# Thickness of a film with (110) faces needed to reach a target ionisation energy in Li4HN (I4_1/a)

We look for the thickness of a film with (110) faces at which the ionisation energy of Li4HN (I4_1/a) equals 3.449 eV, allowing a tolerance of 0.020 eV. The answer comes from calculations with LAK in VASP. Before these calculations, the structures had been relaxed with another method, r2SCAN. The runs were limited to 3.4, 5.1, 6.8 and 8.5 Å, and any answer has to be chosen from among these settings.

The search starts at 8.5 Å, and the value there is 3.576 eV.

The search began at one boundary of the settings, where the value proved too high. Moving to the only side left, it tries 6.8 Å and finds 3.441 eV. That result is close enough to the target of 3.449 eV, and no further runs are needed.